Target: density of 3.166 g/cm³ (tolerance 0.300 g/cm³). Candidates: 12 crystals that contain titanium. Method: PBEsol, VASP 6.6.1, one candidate per run. The candidates and their known mean atomic mass:

| candidate | mean atomic mass (u) |
|---|---|
| TiTaCN (Cm) | 64 |
| RbKTiCl6 (F-43m) | 43 |
| Ti2CuAu (P4mm) | 89 |
| Ti4MoC2N3 (R3m) | 35 |
| ZrHf2TiO8 (Amm2) | 52 |
| ScTiIr4 (F-43m) | 144 |
| Ti2SiC (R-3m) | 34 |
| TiNbCo4 (Pmma) | 63 |
| Ba2TiSnO6 (P4/mmm) | 54 |
| TiCO4 (P6_3mc) | 21 |
| Zr2TiMo2N5 (R-3m) | 49 |
| Ba3TiMoO8 (R3m) | 53 |

The choice of the next candidate follows a trend seen in earlier results for crystals that contain titanium: a higher mean atomic mass mostly comes with a higher density.

The search starts with Zr2TiMo2N5, which gives 7.799 g/cm³.

This is too high, so a crystal with a lower mean atomic mass is next: TiCO4, with 21 u. It gives 2.104 g/cm³.

Fitting a straight line to the last two points gives a mean atomic mass of about 26 u. Ti2SiC, at 34 u, is the nearest match left. It yields 4.425 g/cm³.

No untried candidate has a mean atomic mass in the interval from 21 u to 34 u, which is where the results so far and the search rule place the wanted crystal. The search therefore ended without finding it. The closest result was 2.104 g/cm³, obtained for TiCO4.